**Hg3SeS2 (P3m1): finding the pressure that gives the wanted lattice parameter a**

Here we look for a pressure that brings the lattice parameter a of Hg3SeS2 (P3m1) to 4.164 Å. The tolerance is 0.007 Å. The runs use PBE in Quantum ESPRESSO 7.5. The calculations can be done at 0, 2, 4 and 6 GPa. No other settings are available.

The first run, at 4 GPa, gives 4.199 Å. The last value was too high. Since pressure usually shortens the lattice parameters, the right move is toward 6 GPa. The result there is 4.159 Å. That falls within the tolerance. We are done after two runs.